## Adjusting the biaxial strain in the (111) plane to reach a set phonon-limited electron mobility at 300 K normal to the strained plane in ZnS (zinc blende)

Using r2SCAN in VASP, we determined the biaxial strain in the (111) plane required for the phonon-limited electron mobility at 300 K normal to the strained plane of ZnS (zinc blende) to equal 427.70 cm²/(V s) within 3.00 cm²/(V s). The mobility also draws on other calculations: HSE06 bands from VASP, and GGA electron–phonon couplings from Quantum ESPRESSO. Runs are available at -0.5, 0, +0.5 and +1 % and at no other settings.

An initial calculation at 0 % returned 440.18 cm²/(V s). With the value too high and only one run available, the direction was uncertain, so a second calculation was carried out at -0.5 %. It gave 463.79 cm²/(V s).

This moved away from the target. We therefore turned to the opposite side and calculated at +0.5 %, obtaining 426.90 cm²/(V s). With this value inside the tolerance, the search was concluded.